## The density of states near the Fermi level of films with (110) faces: looking for a match

Which of 9 films with (110) faces has a density of states near the Fermi level of 0.96 states/eV per atom, within 0.03 states/eV per atom? We calculate the density of states near the Fermi level with AM05 in SIESTA, one candidate at a time.

For each candidate, the mean nearest-neighbour distance is already known from earlier calculations. The values are collected in the following table.

```json
[
  {"candidate": "InCoCuAu(110)", "crystal structure": "F-43m", "film": "4.3 Å", "mean nearest-neighbour distance (Å)": 2.586},
  {"candidate": "NiSi(110)", "crystal structure": "P2_13", "film": "9.6 Å", "mean nearest-neighbour distance (Å)": 2.300},
  {"candidate": "VFe(110)", "crystal structure": "CsCl type", "film": "8.0 Å", "mean nearest-neighbour distance (Å)": 2.371},
  {"candidate": "AlInP2(110)", "crystal structure": "–", "film": "8 Å, Al at the surface", "mean nearest-neighbour distance (Å)": 2.489},
  {"candidate": "Ti3CrFe2(110)", "crystal structure": "–", "film": "12 Å, Cr at the surface", "mean nearest-neighbour distance (Å)": 2.522},
  {"candidate": "FeNi2SiGe2(110)", "crystal structure": "–", "film": "8 Å, Fe at the surface", "mean nearest-neighbour distance (Å)": 2.326},
  {"candidate": "NiRu(110)", "crystal structure": "P4/mmm", "film": "10.9 Å", "mean nearest-neighbour distance (Å)": 2.500},
  {"candidate": "MnCoNiPd(110)", "crystal structure": "Pmm2", "film": "6.5 Å", "mean nearest-neighbour distance (Å)": 2.432},
  {"candidate": "VNi2SiGe2(110)", "crystal structure": "–", "film": "8 Å, V at the surface", "mean nearest-neighbour distance (Å)": 2.338}
]
```

When choosing among films with (110) faces, it helps that a larger mean nearest-neighbour distance has mostly gone with a higher density of states near the Fermi level in earlier results for such crystals. We let this guide the search.

First up is VNi2SiGe2(110). Its density of states near the Fermi level is 0.60 states/eV per atom. Too low. The next candidate should have a larger mean nearest-neighbour distance, so we pick MnCoNiPd(110), with 2.432 Å, and get 0.97 states/eV per atom. This is the crystal we were looking for.